Calculations with PBEsol in VASP are used to determine the strain along [0001] under uniaxial stress at which the volume per atom of MgCd5Te3Se3 (P3m1) equals 31.10 Å³, within a tolerance of 0.01 Å³. Each run must use one of the following settings: -1, -0.5, 0, +0.5 and +1 %.

The first run, at -0.5 %, gives 30.92 Å³. It is known that stretching a crystal usually gives it more volume. With the present value too low, the search therefore continues with 0 %, and the result is 30.98 Å³. The last two runs suggest, by a linear estimate, a setting of about +1.00 %. The closest one available is +1 %, and it yields 31.10 Å³. This agrees with the target of 31.10 Å³ within the tolerance, which concludes the search after three runs.